**The share of Sb replaced by Bi at which Cs3Sb (Fm-3m) reaches the wanted mean nearest-neighbour distance**

The question was which share of Sb replaced by Bi brings the mean nearest-neighbour distance of Cs3Sb (Fm-3m) to 4.031 Å, give or take 0.003 Å. I answered it with LAK runs in VASP 6.6.1. Keep in mind that the settings are limited to 0, 25, 50, 75 and 100 %.

I started at 100 %. That gave 4.118 Å. My first run was at an end of the range. The value came out too high. That leaves settings on one side only, so I moved to 50 %. It gives 4.064 Å. A linear estimate from the last two runs puts the target near 19 %. I used 25 %, the closest setting available. The result was 4.039 Å. The last step moved toward the target without reaching it. A run further along, at 0 %, gave 4.032 Å. This lies within the tolerance of the target. The search took four runs.